We are looking for a crystal among 10 crystals that contain tantalum whose density of states near the Fermi level is 0.354 states/eV per atom, to within 0.010 states/eV per atom. Each candidate is calculated with PBEsol in GPAW, one after the other. Previous calculations supply the volume per atom of each candidate. They are summarised in the following table.

```
candidate   structure  volume per atom (Å³)
Ta2WMoP4         P3m1                 14.86
ZrTaW            Imma                 18.88
TaGaAs             C2                 15.95
Ta2IrW         P4/mmm                 16.24
TaIr           P4/mmm                 15.63
Ta2OsMo       Heusler                 15.96
TiTaC2            R3m                 13.35
TaAlAs             C2                 15.97
Ti3TaSi3Ge       Pmm2                 14.88
Zr2Ta2VN5       P-6m2                 10.73
```

Among crystals that contain tantalum, a larger volume per atom has mostly gone together with a higher density of states near the Fermi level in earlier results. That trend helps decide which candidate to try next.

For the first candidate, Ta2WMoP4, the result is 0.410 states/eV per atom.

That is too high, so the next candidate should have a smaller volume per atom. We chose TiTaC2, whose volume per atom is 13.35 Å³, and it gives 0.353 states/eV per atom.

This crystal meets the target within the tolerance, so no further candidates were needed after two runs.